At which pressure does the mean nearest-neighbour distance of Rb2Se (antifluorite) reach 3.2823 Å, within 0.0200 Å? We answer this with PET-OMAD-S calculations in UPET. The settings available for the runs are 0, 1, 2 and 4 GPa, and no others.

We start at 0 GPa and get 3.4430 Å.

Because pressure usually brings the atoms closer together and the current value is too high, the next setting to try is 2 GPa. This yields 3.3260 Å.

The value moved toward the target without reaching it, so we continue to 4 GPa and get 3.2470 Å.

The search stops here. The results for 2 GPa and 4 GPa, adjacent settings, enclose the target of 3.2823 Å, but neither is close enough. We record 4 GPa, with 3.2470 Å, as the closest, and estimate by linear interpolation that the target would be reached at about 3.1 GPa.

The runs described above are summarized below in the order they were performed.

```
pressure (GPa)  mean nearest-neighbour distance (Å)
0                                            3.4430
2                                            3.3260
4                                            3.2470
```